Mean nearest-neighbour distance of Ge3N4 (P31c) as a function of biaxial strain in the (0001) plane

Calculations in VASP 6.6.1 with PBEsol are used here. They should find the biaxial strain in the (0001) plane at which Ge3N4 (P31c) reaches a mean nearest-neighbour distance of 1.829 Å, within 0.001 Å. For this search, the available settings are -2.4, -1.6, -0.8 and 0 %. Values in between cannot be calculated.

We start at 0 %. The result is 1.834 Å. Here the result is too high. It is known that stretching a crystal usually moves its atoms apart. Following this, we try -1.6 %. It yields 1.823 Å. Draw a straight line through the last two results. It hits the target at about -0.73 %. We run the nearest setting, -0.8 %, and get 1.829 Å. This is within the tolerance. The search ends.